Target: an in-plane stress of 2.227 GPa ± 0.500 GPa for SiGe13 (R3m). Setting varied: biaxial strain in the (10-10) plane. Method: PBEsol in the unnamed plane-wave code. Runs are available only at -3, -1.5, +1.5 and +3 %.

The search starts at -3 %, where the value is -5.105 GPa.

The last result is too low. Given that more stretching needs more tensile stress, the search continues with -1.5 %. The result there is -2.505 GPa.

A linear estimate from the last two runs puts the target near +1.2 %. The closest setting available is +1.5 %, and it yields 2.085 GPa.

This is within the tolerance, and the search ends.